# Identifying a crystal with the required longitudinal speed of sound from among crystals of space group P2

Which of 11 crystals of space group P2 has a longitudinal speed of sound of 7.5 km/s, within 0.1 km/s? Candidates are calculated one by one, using PBEsol in the unnamed code.

Values of volume per atom from earlier calculations are available for all candidates and are given here.

```
candidate    volume per atom (Å³)
MgZrTa2O8                  11.565
MgTa2SiO8                  10.130
ZrTiTaSi6                  14.769
TiNbWSi6                   13.802
SiCO4                       9.553
Zn6TeSe3S2                 19.964
ZrTaVSi6                   14.339
Al2Ga2Sb2PN                20.997
Si3SnO8                     8.697
TiVWSi6                    13.170
Zr2Si3GeO12                15.038
```

For crystals of space group P2, previous results indicate that the longitudinal speed of sound is mostly lower where the volume per atom is larger. The choice of the next candidate follows this trend.

Starting with Si3SnO8, the longitudinal speed of sound comes out at 9.5 km/s. Being too high, this points towards a larger volume per atom. The candidate TiNbWSi6, with a volume per atom of 13.802 Å³, gives 7.7 km/s. From the last two results, a linear estimate puts the target at a volume per atom of roughly 14.369 Å³. Among those left, ZrTaVSi6 is nearest with 14.339 Å³. It yielded 7.4 km/s. This is the crystal sought, and the search ends after three runs.